At which biaxial strain in the (111) plane does the volume per atom of TaC (rock salt) reach 10.638 Å³, give or take 0.030 Å³? Calculations with HSE12 in the unnamed plane-wave code can answer that. Only -3.6, -2.4, -1.2 and 0 % are available as settings for the runs.

The first run, at 0 %, gives 10.975 Å³.

With the current value too high, we can use a simple physical fact. Stretching a crystal usually gives it more volume. Following this, the search moves to -2.4 % and obtains 10.632 Å³.

This meets the target of 10.638 Å³ within the tolerance, so no further runs are needed. In all, the search took two runs.

Between the runs, an interpolation puts the exact value of 10.638 Å³ at about -2.36 %.